At which pressure does ZrO2 (fluorite) attain a lattice parameter a of 5.083 Å, to within 0.003 Å? This was determined from PBE calculations performed with GPAW 26.7.0. Calculations are available only at the following settings: 0, 2.5, 5, 7.5 and 10 GPa.

The search started at 5 GPa with a result of 5.068 Å.

It is known that pressure usually shortens the lattice parameters. As the value so far was too low, the search moved to 2.5 GPa, where the result was 5.085 Å.

The result is within the tolerance, so no further runs were required.

By interpolation, the setting that would give exactly 5.083 Å is estimated at about 2.79 GPa.